### The biaxial strain in the (0001) plane at which MgZnO2 (P-6m2) reaches the mean nearest-neighbour distance I was after

For MgZnO2 (P-6m2), I searched for the biaxial strain in the (0001) plane that sets its mean nearest-neighbour distance to 1.991 Å, within 0.004 Å, using rigid-ion Morse in LAMMPS. The settings available to me were limited to -2, -1, 0, +1 and +2 %.

My first run, at 0 %, gives 2.009 Å. So far the value was too high. It is well established that stretching a crystal usually moves its atoms apart, so the next setting to try was −1 %, and it gave 1.989 Å. That meets the target: at −1 %, the value is 1.989 Å, after two runs in total.